Among 16 crystals that contain niobium, the aim is to find one with a density of states near the Fermi level of 1.392 states/eV per atom, within 0.040 states/eV per atom, calculating one candidate at a time with PBE in VASP 6.6.1. The table below lists the volume per atom of each candidate, taken from earlier calculations.

| candidate | structure | volume per atom (Å³) |
|---|---|---|
| TaNbMo | I4mm | 17.3 |
| Nb2RuN3 | I4/mmm | 10.7 |
| TiNbSi4 | F222 | 14.5 |
| NbAlC2 | R-3m | 10.5 |
| LuHfNbAl | Pmm2 | 21.0 |
| Nb3CN2 | P-6m2 | 11.1 |
| TaNb2 | I4/mmm | 18.1 |
| TaNb3C4 | P-6m2 | 13.2 |
| NbNi2Ge | Pmmn | 13.6 |
| NbMoN2 | R-3m | 10.5 |
| Nb2InCoS2 | Pm | 16.6 |
| TiNbPb2O6 | P4/mmm | 13.1 |
| Ca2NbVO6 | P4/mmm | 12.2 |
| TaNb3CO3 | R3m | 11.4 |
| Ta3NbC4 | C2/m | 11.2 |
| NbAlAgRu | F-43m | 16.0 |

Within crystals that contain niobium, earlier results show that the density of states near the Fermi level is mostly higher where the volume per atom is larger. This tendency guides the selection.

With NbNi2Ge as the first candidate, the result is 0.923 states/eV per atom.

With the value too low, TaNb2 follows, having a larger volume per atom of 18.1 Å³. It gives 1.417 states/eV per atom.

With this result inside the tolerance, the search among crystals ends after two runs.